Calculations with PET-OMAD-S in UPET are run on 8 crystals that contain tantalum, one after the other, until one has a formation energy of -0.751 eV/atom within 0.020 eV/atom.

Earlier calculations provide the mean nearest-neighbour distance for all candidates. They are listed here.

| candidate | mean nearest-neighbour distance (Å) |
|---|---|
| ZrTaN2 (P-6) | 2.1498 |
| Ti2TaAl5 (Pmm2) | 2.7297 |
| SrTaP2Cl (Ima2) | 2.4985 |
| TiTa2MoC2 (P3m1) | 2.1403 |
| TaAsP (C2/m) | 2.5340 |
| Ta8W (I4/mmm) | 2.7940 |
| ZrTaN (P4/nmm) | 2.2173 |
| TaNbMoP3 (P-6) | 2.4811 |

For crystals that contain tantalum, a larger mean nearest-neighbour distance mostly goes with a higher formation energy. The choice of candidate follows this. A first calculation on TaNbMoP3 gives -0.960 eV/atom. To bring the value up, a crystal with a larger mean nearest-neighbour distance is chosen. This is SrTaP2Cl (2.4985 Å), which gives -0.957 eV/atom. The value is below the target, so we pick a larger mean nearest-neighbour distance. TaAsP has 2.5340 Å and gives -0.637 eV/atom. The search ends without a match. Based on the results so far and the search rule, the wanted crystal should have a mean nearest-neighbour distance between 2.4985 Å and 2.5340 Å. No untried candidate falls in that range. The closest result was for TaAsP, at -0.637 eV/atom.